The question is which of 13 crystals of space group Cc has a minimum direct gap of 2.1 eV, within 0.1 eV. The minimum direct gap is calculated for one candidate at a time with PBE in CP2K. These calculations start from structures that had already been relaxed with PBEsol. The mean atomic mass is already known for every candidate and is listed below.

<table>
<tr><th>candidate</th><th>mean atomic mass (u)</th></tr>
<tr><td>Ga2PbO4</td><td>58.66</td></tr>
<tr><td>SiGe5N8</td><td>35.95</td></tr>
<tr><td>AlAuAsBr</td><td>94.69</td></tr>
<tr><td>TiSiN2O</td><td>23.99</td></tr>
<tr><td>Al2InN3</td><td>35.13</td></tr>
<tr><td>Ga3P2N</td><td>47.52</td></tr>
<tr><td>BaPI</td><td>98.40</td></tr>
<tr><td>AlAuS3</td><td>64.03</td></tr>
<tr><td>SiGe5P8</td><td>45.64</td></tr>
<tr><td>Al3As2P</td><td>43.63</td></tr>
<tr><td>Ge2N2O</td><td>37.85</td></tr>
<tr><td>ZnSiS3</td><td>37.93</td></tr>
<tr><td>Cd4SiS6</td><td>60.92</td></tr>
</table>

The choice of candidates is guided by earlier results for crystals of space group Cc, in which a higher mean atomic mass has mostly gone together with a smaller minimum direct gap.

The search begins with AlAuS3, for which the minimum direct gap is 0.6 eV.

As the result lies below the target, the search continues with Al2InN3, where the mean atomic mass is lower at 35.13 u, and obtains 2.1 eV.

That matches the target of 2.1 eV, and the search ends after two runs.